At which biaxial strain in the (100) plane does the band gap of CuBSe2 (I-42d) come to 1.23 eV, to within 0.01 eV? Calculations with revTPSS in VASP are used to find out. The crystal structures had been relaxed with HSE06 before these calculations. Only the settings -4.5, -3, -1.5 and 0 % can be run.

At 0 %, the calculated value is 1.43 eV.
Because the first run was made at an end setting and gave a value above the target, the search can continue on one side only. The next run uses -1.5 % and gives 1.33 eV.
The linear estimate is -3.0 %. The next run is therefore at -3 %, and it gives 1.23 eV.
This is within the tolerance, and the search ends.